The task is to find the pressure at which the density of TaNb2CN2 (C2/m) reaches 10.466 g/cm³, within 0.030 g/cm³. Calculations with PBE in VASP 6.6.1 answer it. Settings are fixed in advance. They are 0, 4, 8 and 12 GPa, and runs are possible at these only.

First run: at 0 GPa, the value is 10.264 g/cm³. So far the result is too low. Since pressure raises the density, the search moves to 8 GPa. That run gives 10.520 g/cm³. The results at 0 GPa and 8 GPa bracket the target. So 4 GPa, which lies between, is tried next. It gives 10.393 g/cm³. 4 GPa and 8 GPa are neighbouring settings. The target of 10.466 g/cm³ lies between their results. Neither result is within the tolerance. The closest is 8 GPa, at 10.520 g/cm³. A straight line between the two results reaches the target at about 6.3 GPa.